We search 9 crystals that contain gallium for one with an elastic constant C33 of 125.7 GPa. A deviation of up to 9.0 GPa is accepted. Each candidate is calculated in turn with PET-OMat-S in UPET 0.3.1.

The mean nearest-neighbour distance of every candidate is known from earlier calculations. It is shown below.

```
candidate    structure  mean nearest-neighbour distance (Å)
Mn6Ga2CN        P4/mmm                                 2.04
AlGaPt            R-3m                                 2.56
GaB2PN2          I-4m2                                 1.79
Al2Ga2In3P7        R3m                                 2.42
AlGaCu2Te4         I-4                                 2.61
Ga2Fe9Ge        I4/mmm                                 2.48
Li18Ga5Si3        P3m1                                 2.57
Ga3In4Sb7          R3m                                 2.77
YTiGa           P4/nmm                                 2.86
```

Among crystals that contain gallium, a larger mean nearest-neighbour distance mostly goes with a lower elastic constant C33. Earlier results show this. We use it to choose the next candidate. We start with GaB2PN2. The calculation gives 390.2 GPa. The result is too high. The search moves to a larger mean nearest-neighbour distance. The next candidate is AlGaCu2Te4, at 2.61 Å. It yields 67.5 GPa. The last two results define a straight line. That line reaches the target at a mean nearest-neighbour distance of about 2.46 Å. Of the candidates left, Ga2Fe9Ge is nearest (2.48 Å). It yields 121.9 GPa. The value meets the target of 125.7 GPa. The search ends with this crystal.